# Finding the thickness of a film with (111) faces that gives Fe (bcc) a chosen mean nearest-neighbour distance

At which thickness of a film with (111) faces does the mean nearest-neighbour distance of Fe (bcc) reach 2.4197 Å, within 0.0020 Å? Calculations with MACE-MPA-0 in MACE answer this. Calculations are available only at the following settings: 4.9, 6.5, 8.2 and 9.8 Å.

At 9.8 Å, the first calculation gives 2.4260 Å. Since the first run already sat at one end of the range of settings and its value was too high, the remaining candidates all lie on one side of it. Of these, 8.2 Å comes next, and it gives 2.4187 Å. The result lies within the tolerance, so no further runs are needed.